At which thickness of a film with (11-20) faces does the density of states near the Fermi level of TaWN2 (P-6m2) come to 0.576 states/eV per atom, give or take 0.030 states/eV per atom? We answer this with PBEsol runs in GPAW 26.7.0. The available settings are limited to 4.3, 5.8, 7.2 and 8.7 Å, and the answer must be sought among these.

The first run, at 8.7 Å, gives 0.345 states/eV per atom. First run was at the edge of the available settings, and the value fell short. That leaves only settings on one side to try. Running 5.8 Å next: 0.580 states/eV per atom. Close enough to 0.576 states/eV per atom, so we're done.